### Thickness of a film with (10-11) faces required for a target electron affinity in SrMg2As2 (P-3m1)

The aim is to find the thickness of a film with (10-11) faces at which the electron affinity of SrMg2As2 (P-3m1) reaches 1.996 eV, within 0.006 eV. This is determined from r2SCAN calculations in the unnamed plane-wave code. The available settings are limited to 6.8, 10.1, 13.5 and 16.9 Å.

A first run at 16.9 Å yields 2.127 eV.

The first run used the setting at one end of the range. Its value was too high. Only settings on one side are left, so 13.5 Å is next. It gives 2.111 eV.

Continuing in the same direction, the next run is at 10.1 Å and yields 2.080 eV.

Since the last step fell short of the target, the next setting is 6.8 Å. The result is 1.999 eV.

This is within the tolerance, and the search ends here.

The following table gives every run described above, in chronological order.

| thickness (Å) | electron affinity (eV) |
|---|---|
| 16.9 | 2.127 |
| 13.5 | 2.111 |
| 10.1 | 2.080 |
| 6.8 | 1.999 |